Using LDA in SIESTA 5.4.2, we search for the biaxial strain in the (001) plane that gives KBaZrNbO6 (F-43m) a band gap of 2.17 eV, within 0.01 eV. Calculations were possible only at -0.8, 0, +0.8 and +1.6 %.

The first run, at 0 %, gives 2.21 eV.
Since the value is too high and one run leaves the direction open, we add a run at -0.8 %, giving 2.22 eV.
That moved away from the target, so the next run is on the other side, at +0.8 %, with 2.17 eV.
The result is within the tolerance, so the search is complete after three runs in total.

To keep track of them, the runs are listed here in the same order in which they were done.

```
strain (%)  band gap (eV)
0                    2.21
-0.8                 2.22
0.8                  2.17
```